At which share of Se replaced by Te does the lattice parameter b of ZrSe2 (single layer) reach 6.6180 Å, within 0.0100 Å? This is determined by calculations with PBEsol in VASP. Calculations can be carried out at 0, 25, 50, 75 and 100 % and at no other settings.

The first run is made at 75 %. Result: 6.6864 Å. Too high, but one run does not show which way to go. At 50 %, 6.6138 Å is obtained. The result lies within the tolerance of the target, so the search was ended after two runs.